For BP (zinc blende), the biaxial strain in the (111) plane is varied until the volume per atom comes within 0.05 Å³ of 11.42 Å³. All runs use PBE+D3(BJ) in SIESTA. The choice of setting is limited to -4.5, -3, -1.5 and 0 %.

First run: 11.08 Å³ at -3 %.

The last result was too low. The choice of the next setting follows from the fact that stretching a crystal usually gives it more volume. That setting is -1.5 %. It yields 11.39 Å³. That is within the allowed distance from 11.42 Å³. The search is complete.